Among 12 crystals of space group P4/mmm, we looked for one with a transverse speed of sound of 2.00 km/s, within 0.07 km/s. The transverse speed of sound was calculated with MACE-MPA-0 in MACE 0.3.16, candidate by candidate.

The mean atomic mass did not need calculating. It was known for all candidates, as follows.

```
candidate      mean atomic mass (u)
NbAlCo2                          59
MnCo2Ni2Pt2Ru                    98
TiTaB2                           63
Cs2IBr                          118
CaNb2PbO6                        53
Sc2PtIr                         119
Hf2VCo                          117
Ti2NiMo                          63
LaTi2AgO6                        44
CaMgTi2P4                        36
CaMgNb2P4                        47
Ba2TaAlO6                        58
```

Among crystals of space group P4/mmm, a higher mean atomic mass had mostly gone with a lower transverse speed of sound in earlier results. We used this to choose.

1. We started with CaMgNb2P4. It gave 3.53 km/s.
2. Too high. The next candidate needed a higher mean atomic mass. MnCo2Ni2Pt2Ru had 98 u and gave 2.86 km/s.
3. The result was above the target. We chose Sc2PtIr, whose mean atomic mass was higher at 119 u. It gave 2.04 km/s.

That result lay within the tolerance. This was the crystal looked for, found after three runs.